## Finding the pressure at which ZrHfSi2O8 (I-4m2) reaches a target mean nearest-neighbour distance

At which pressure does the mean nearest-neighbour distance of ZrHfSi2O8 (I-4m2) reach 1.706 Å, within 0.001 Å? Calculations with PBEsol in the unnamed plane-wave code should answer this. The choice is limited to 0, 3, 6 and 12 GPa. Settings in between can't be run.

A first run at 0 GPa comes out at 1.712 Å.

So far the result is too high. We know that pressure usually brings the atoms closer together. That points to 3 GPa, which gives 1.706 Å.

That matches 1.706 Å within the tolerance, so no more runs are needed.